We sought the share of Li replaced by Na at which the volume per atom of LiF (rock salt) reaches 11.65 Å³ within 0.20 Å³, using PBE+D3 calculations in SIESTA. Calculations are available only at the following settings: 0, 25, 75 and 100 %.

The first setting, 25 %, gives a value of 9.52 Å³. The value falls short of the target. To establish the direction of change, a second calculation was performed at 75 %, yielding 11.67 Å³. The result is within the tolerance, so no further runs were required. The exact target of 11.65 Å³ corresponds, by interpolation between the runs, to about 74.5 %.